The question was which of 12 films with (111) faces had a surface energy of 3.28 J/m², within 0.10 J/m². I calculated the surface energy for one candidate at a time with PET-MAD-S 1.6 in UPET. I started from the mean nearest-neighbour distance values that earlier calculations had produced for the candidates:

```
candidate      crystal structure    film  mean nearest-neighbour distance (Å)
Cs2SeBr6(111)              Fm-3m  12.3 Å                                2.855
TiZn3(111)            Cu3Au type   8.9 Å                                2.647
Cs2SnI6(111)               Fm-3m   6.7 Å                                3.122
HgPt3(111)            Cu3Au type   9.3 Å                                2.791
Cr(111)                      bcc  11.4 Å                                2.327
VIr3(111)             Cu3Au type  11.0 Å                                2.604
K2PtBr6(111)               Fm-3m   5.8 Å                                2.694
Cs2TiCl6(111)              Fm-3m  17.6 Å                                2.631
Pt3Rh(111)            Cu3Au type   9.0 Å                                2.721
CuAu3(111)            Cu3Au type   9.2 Å                                2.779
Mo(111)                      bcc   3.6 Å                                2.449
LaBi3(111)            Cu3Au type   5.8 Å                                3.279
```

Earlier results for films with (111) faces showed that those with a larger mean nearest-neighbour distance mostly had a lower surface energy, so I used that to guide the choice.

1. The first candidate was K2PtBr6(111), and its surface energy came out as 0.08 J/m².
2. That was too low, so I took a crystal with a smaller mean nearest-neighbour distance next: Cr(111), with a mean nearest-neighbour distance of 2.327 Å. It gave 3.87 J/m².
3. From a linear estimate based on the last two results, the target corresponded to a mean nearest-neighbour distance of roughly 2.384 Å. The closest remaining candidate was Mo(111), at 2.449 Å, which gave 3.22 J/m².

Since that was close enough to 3.28 J/m², this crystal was the one sought.